Target: band gap of MgZnO2 (Pmma) equal to 1.428 eV, tolerance 0.020 eV. Variable: biaxial strain in the (100) plane. Method: PBE+D3(BJ). Program: GPAW. Runs are available only at the following settings: -2, -1, 0, +1 and +2 %.

At 0 %, the calculated value is 1.567 eV. Result too high. To establish the direction, the next run is at +2 %: 1.424 eV. This value lies within the tolerance around the target of 1.428 eV, so the search stops here. Interpolating between the calculated points, 1.428 eV corresponds to a setting of about +1.94 %.